## Search over pressure for a given lattice parameter a of GaAlN2 (Pmn2_1)

This part of the data set records a search for the pressure that brings the lattice parameter a of GaAlN2 (Pmn2_1) to 3.1742 Å, to within 0.0020 Å, using calculations with PBE in GPAW. Calculations in this data set can be run only at 0, 2, 4 and 6 GPa, and no intermediate settings are available.

Starting at 0 GPa, the value obtained is 3.1941 Å. The result up to here was too high. Given that pressure usually shortens the lattice parameters, the appropriate next setting was 4 GPa, and it gave 3.1732 Å. This meets the target of 3.1742 Å within the tolerance, and the search stopped after two runs in total. An interpolation between the runs places the setting for exactly 3.1742 Å at about 3.81 GPa.